The question is which of 13 crystals of space group Fd-3m reaches a density of 4.81 g/cm³, within 0.20 g/cm³. Each candidate is calculated in turn, with PBEsol in GPAW.

For every candidate, the mean atomic mass is known in advance. It is listed below.

```
candidate,mean atomic mass (u)
Zn3O4,37.16
La2Zr2O7,52.02
Pb2Bi2O7,85.85
Ge3P4,48.83
Al2Si2O7,20.19
Sc2Ge2O7,31.56
Tl2BrCl,131.03
RuW,142.45
Ta2Cd2O7,63.52
Sn2Bi2O7,69.76
Al3Te4,84.48
La2AsN,91.69
Ti2C,35.91
```

The choice uses a trend seen before in crystals of space group Fd-3m. Crystals of this kind with a higher mean atomic mass mostly have a higher density.

1. Run 1 is for Sn2Bi2O7. It gives 8.53 g/cm³.
2. The result is too high. Next is a crystal with a lower mean atomic mass: Sc2Ge2O7, with 31.56 u. It gives 5.18 g/cm³.
3. A linear estimate places the target near a mean atomic mass of 27.34 u. The next candidate is Al2Si2O7 (20.19 u), the closest of those remaining, with a result of 3.99 g/cm³.

Search ended. Based on the results so far and the search rule, the wanted crystal should have a mean atomic mass between 20.19 u and 31.56 u. No untried candidate lies in this range. The closest result was that of Sc2Ge2O7, with 5.18 g/cm³.